**Finding a target substitution energy among silicon-doped crystals**

The task: find, among 15 silicon-doped crystals, a crystal whose substitution energy is -2.13 eV, within 0.20 eV. Each candidate gets its own PBEsol calculation in the unnamed code. We already know the change in volume per atom of each candidate from previous calculations. The values are as follows.

```
candidate   crystal structure                                                                 defect  change in volume (%)
ZnGeO3                   Pnma                                             Si-doped, cell of 40 atoms                -1.395
AlFeCo2               Heusler                                             Si-doped, cell of 32 atoms                -0.466
Nb5C2N3                 P-6m2                                             Si-doped, cell of 40 atoms                 2.484
B2PN                     P3m1                                             Si-doped, cell of 36 atoms                -0.145
GaAgBrN                   R3m                                             Si-doped, cell of 28 atoms                -0.433
Ti2GaC               P6_3/mmc                                             Si-doped, cell of 32 atoms                -0.704
AlInB2P4                 Amm2                                             Si-doped, cell of 32 atoms                -0.844
NbAl2Ni                 I-4m2                                             Si-doped, cell of 36 atoms                -0.480
AlRu                CsCl type                                             Si-doped, cell of 32 atoms                -0.544
Al3Cu2                  P-3m1                                             Si-doped, cell of 30 atoms                -0.120
Hf2Ti4C3N3                 Cm                                             Si-doped, cell of 24 atoms                 4.500
Al3NiPt                    Cm  Si-doped, −0.5% biaxial strain in the (11-20) plane, cell of 30 atoms                -0.209
TaNbP2                   Imm2                                             Si-doped, cell of 36 atoms                 0.369
GaInO3                     Cm                                             Si-doped, cell of 30 atoms                -1.850
InMo6As                  Pm-3                                             Si-doped, cell of 32 atoms                -1.499
```

Earlier results on silicon-doped crystals point to a trend: where the change in volume per atom is larger, the substitution energy is mostly higher. This trend guides the choice.

We start with Si-doped GaAgBrN, whose substitution energy comes out at -0.29 eV. That is too high, so we turn to a crystal with a smaller change in volume per atom: Si-doped GaInO3, with -1.850 %. It gives -2.15 eV. The result lies within the tolerance of the target, which makes this the crystal we seek.